## Adjusting biaxial strain in the (001) plane to reach a target band gap in Cd3As2 (P4_2/nmc)

The question is at which biaxial strain in the (001) plane the band gap of Cd3As2 (P4_2/nmc) reaches 0.230 eV, within 0.007 eV. We answer it with HSE03 calculations in VASP 6.6.1. The structures used here were first relaxed with PBEsol. The tabulated values were then calculated on those fixed structures. For this question, the choice is limited to -0.5, 0, +0.5 and +1 %, since those are the only settings at which runs are possible.

At 0 %, the result is 0.271 eV.

The value is above the target. With only one point we cannot tell the direction, so we try +0.5 %, which gives 0.318 eV.

The last two runs suggest, by a straight line, a setting of about -0.44 %. At -0.5 %, the closest available, the result is 0.225 eV.

That result is close enough to the target, and the search ends.